The aim here is to find the biaxial strain in the (001) plane at which HfSiC2 (P-4m2) has a shear modulus of 42.28 GPa, within 0.80 GPa. The shear modulus was calculated with PBEsol in Quantum ESPRESSO. The setting can take only the values -1, 0, +1 and +2 %, and no other values were available for the calculations.

The first run, at 0 %, gives 37.06 GPa.

Because the value is too low and one run gives no direction, we made a second run at -1 %. This yields 29.32 GPa.

The linear estimate based on the last two runs is about +0.7 %. At +1 %, the nearest setting available, the result is 42.31 GPa.

That result lies within the tolerance, so the search stops after three runs.